## The maximum gap near the Fermi level of aluminium-doped crystals: selecting a candidate with a desired value

To find a crystal with a maximum gap near the Fermi level of 4.663 eV, within 0.100 eV, among 15 aluminium-doped crystals, the candidates are calculated successively with r2SCAN in GPAW.

Earlier calculations provide the distance to the site's neighbours for every candidate, as given in the following table.

<table>
<tr><th>candidate</th><th>crystal structure</th><th>defect</th><th>mean distance to neighbours (Å)</th></tr>
<tr><td>ZnSiN2</td><td>R-3m</td><td>Al-doped, cell of 28 atoms</td><td>2.1102</td></tr>
<tr><td>Si7Ge</td><td>I-42m</td><td>Al-doped, cell of 32 atoms</td><td>2.4385</td></tr>
<tr><td>Ge3Sn3N8</td><td>C2</td><td>Al-doped, cell of 28 atoms</td><td>1.8731</td></tr>
<tr><td>Si3GeO8</td><td>Cmmm</td><td>Al-doped, cell of 24 atoms</td><td>1.8710</td></tr>
<tr><td>Si5Ge7</td><td>R3</td><td>Al-doped, cell of 24 atoms</td><td>2.4534</td></tr>
<tr><td>SiGe7</td><td>R3m</td><td>Al-doped, cell of 32 atoms</td><td>2.4495</td></tr>
<tr><td>SiGe</td><td>P-3m1</td><td>Al-doped, cell of 32 atoms</td><td>2.4365</td></tr>
<tr><td>MgZnCd2Se4</td><td>Amm2</td><td>Al-doped, cell of 32 atoms</td><td>2.4298</td></tr>
<tr><td>Mg3ZnO4</td><td>Pm-3m</td><td>Al-doped, cell of 32 atoms</td><td>1.9481</td></tr>
<tr><td>CdZnS2</td><td>P3m1</td><td>Al-doped, cell of 36 atoms</td><td>2.3193</td></tr>
<tr><td>ZnHgTeS</td><td>R3m</td><td>Al-doped, cell of 28 atoms</td><td>2.3938</td></tr>
<tr><td>Si3Ge5</td><td>P3m1</td><td>Al-doped, cell of 32 atoms</td><td>2.4356</td></tr>
<tr><td>ZrSiC2</td><td>R3m</td><td>Al-doped, cell of 28 atoms</td><td>2.1147</td></tr>
<tr><td>Si5Ge6Sn</td><td>Pm</td><td>Al-doped, cell of 24 atoms</td><td>2.4558</td></tr>
<tr><td>ZnCdHgTe3</td><td>P3m1</td><td>Al-doped, cell of 24 atoms</td><td>2.6641</td></tr>
</table>

Previous results for aluminium-doped crystals indicate that the maximum gap near the Fermi level is mostly smaller where the distance to the site's neighbours is larger. This relation informs the selection. The first calculation, for Al-doped CdZnS2, gives a maximum gap near the Fermi level of 1.822 eV. Being too low, this value points to a crystal with a smaller distance to the site's neighbours. Al-doped Si3GeO8, with 1.8710 Å, is calculated next and gives 4.722 eV. This crystal thus satisfies the criterion, and the search ends here.